**Finding the biaxial strain in the (0001) plane at which Pt2Rh (CdI2 type) reaches a target mean nearest-neighbour distance**

Our aim is to find the biaxial strain in the (0001) plane at which Pt2Rh (CdI2 type) has a mean nearest-neighbour distance of 2.751 Å, within 0.001 Å. To this end we carry out a series of CHGNet 0.3.0 calculations in the chgnet package. The calculations, however, can be carried out only at 0, +0.75, +1.5 and +2.25 %, so any answer has to come from among these settings.

At 0 %, the first calculation gives a value of 2.760 Å.

The first run was made at one end of the range of settings, and its value came out too high. Only settings on one side of it are left to try, so we turn next to +0.75 %, which gives 2.752 Å. The result therefore lies close enough to the target of 2.751 Å, and we stop after two runs.